Our task is to find, among 12 crystals of three elements, a crystal whose band gap equals 2.21 eV within 0.08 eV. Calculations with LDA in FLEUR are carried out for one candidate at a time. It should be mentioned that the crystal structures had been relaxed with HSE06 before these values were calculated. The known values of the mean atomic mass for the candidates are given in the following table.

```
candidate              mean atomic mass (u)
GaCuO2 (R-3m)                          41.3
AlAuSe2 (I-42d)                        95.5
NaNbO3 (P4mm)                          32.8
HfPbN2 (P4/nmm)                       103.4
CdGeP2 (I-42d)                         61.7
TiPtGe (half-Heusler)                 105.2
CaHfN2 (P4/nmm)                        61.6
Cd2SnO4 (Pbam)                         58.2
CaTiO3 (I4/mcm)                        27.2
InAgO2 (R-3m)                          63.7
AlB2N3 (P-4m2)                         15.1
LaBiO4 (C2/c)                          68.6
```

Earlier results for crystals of three elements show that those with a higher mean atomic mass mostly have a smaller band gap. This guides the choice of the next candidate.

For NaNbO3, the first candidate, the band gap is found to be 1.71 eV.

As the result is too low, we proceed to AlB2N3, whose mean atomic mass of 15.1 u is lower. The calculation gives 2.21 eV.

This crystal is therefore the one sought, and the search ends here.